LDA calculations in VASP, done one candidate at a time, are used to find which of 14 crystals of the Cu3Au type has a maximum zone-centre phonon frequency without LO shift within 7.00 cm⁻¹ of 298.27 cm⁻¹. We already have the mean atomic mass for each crystal, as follows.

```
candidate  mean atomic mass (u)
Ni3Ge                     62.18
YAl3                      42.46
Ce3Ga                    122.52
InPt3                    175.01
InAu3                    176.43
Hg3Sb                    180.88
Ag3Bi                    133.15
Fe3Au                     91.13
YIn3                     108.34
YPb3                     177.63
Ru3Ge                     93.96
LuIn3                    129.86
V3Ag                      65.17
NbRh3                    100.41
```

For crystals of the Cu3Au type, earlier results suggest that the maximum zone-centre phonon frequency without LO shift is mostly lower where the mean atomic mass is higher. We use this as a guide.

The first candidate is Hg3Sb, and its maximum zone-centre phonon frequency without LO shift comes out as 96.98 cm⁻¹.

This is too low, so we move to a crystal with a lower mean atomic mass: YAl3, with 42.46 u. It gives 301.78 cm⁻¹.

This matches the target of 298.27 cm⁻¹ within the tolerance, so this crystal is the one we were looking for, found after two runs.